Among 11 crystals that contain tantalum, one is sought whose degree of spin polarisation near the Fermi level equals 100.09 % to within 4.00 %. Candidates are calculated one by one with PBE in VASP 6.6.1. All structures had been relaxed with PBEsol before these calculations.

The candidates and their known mean atomic masses are listed here.

| candidate | mean atomic mass (u) |
|---|---|
| Ba2TaFeO6 (P4/mmm) | 60.7 |
| TaCrO4 (Cmmm) | 49.5 |
| TiTa2VGe4 (P2/m) | 93.9 |
| Mg2TaFeO6 (Fm-3m) | 38.1 |
| TaFePb2O6 (P4/mmm) | 74.7 |
| TaMnC2 (Amm2) | 65.0 |
| Ti3Ta3C4 (P3m1) | 73.4 |
| Ca2TaFeO6 (P4/mmm) | 41.3 |
| TaCrC2 (R-3m) | 64.2 |
| TiTaO4 (P-4m2) | 48.8 |
| TaFeSn2O6 (P4/mmm) | 57.0 |

Among crystals that contain tantalum, a higher mean atomic mass has mostly gone with a lower degree of spin polarisation near the Fermi level in earlier results. The choice of candidates follows this. The search starts with Ca2TaFeO6, which gives 54.00 %. The result falls short of the target. The next candidate should have a lower mean atomic mass, and Mg2TaFeO6, at 38.1 u, is chosen. It yields 97.43 %. The target was 100.09 %. This crystal meets it within the tolerance, so the search stops here.